# Screening films that contain tin for a given surface energy

One candidate at a time, PET-OMat-S calculations in UPET 0.3.1 give the surface energy of 15 films that contain tin, until one reaches 1.540 J/m² within 0.060 J/m².

Previous calculations supply the following values of mean nearest-neighbour distance:

| candidate | crystal structure | film | mean nearest-neighbour distance (Å) |
|---|---|---|---|
| Na4SnS4(001) | P-42_1c | 3.5 Å | 2.59 |
| MnNi2Sn(110) | Heusler | 8.4 Å | 2.54 |
| CdRh2Sn(110) | Heusler | 6.8 Å | 2.74 |
| Nb2VSn(010) | Ama2 | 11.0 Å | 2.61 |
| IrSn(10-10) | NiAs type | 13.8 Å | 2.69 |
| CrSnO4(100) | Cmmm | 9.8 Å | 1.96 |
| Ti3Sn(10-10) | P6_3/mmc | 10.1 Å | 2.81 |
| SnSe(001) | rock salt | 9.0 Å | 2.93 |
| InAgSn(010) | Cm | 6.4 Å | 2.99 |
| ZrCo2Sn(110) | Heusler | 6.6 Å | 2.61 |
| Cs2SnI4Br2(110) | Imm2 | 20.6 Å | 3.07 |
| PbSnS2(110) | P4/mmm | 5.8 Å | 2.63 |
| TiCo2Sn(110) | Heusler | 6.4 Å | 2.52 |
| SnPb2Te2Se(10-10) | P-3m1 | 11.8 Å | 3.02 |
| Mg2Cu2SnSb(100) | Pmn2_1 | 8.7 Å | 2.63 |

Among films that contain tin, a larger mean nearest-neighbour distance has mostly gone with a lower surface energy in earlier results, and the search uses this. First comes SnPb2Te2Se(10-10), whose surface energy is 0.313 J/m². Too low. The next candidate should have a smaller mean nearest-neighbour distance, so we take MnNi2Sn(110) (2.54 Å). Its result is 1.275 J/m². The last two results, joined by a straight line, reach the target at a mean nearest-neighbour distance of about 2.41 Å. Next comes TiCo2Sn(110), the closest left at 2.52 Å, which gives 1.594 J/m². With a value this close to the target of 1.540 J/m², this crystal is the answer, found after three runs.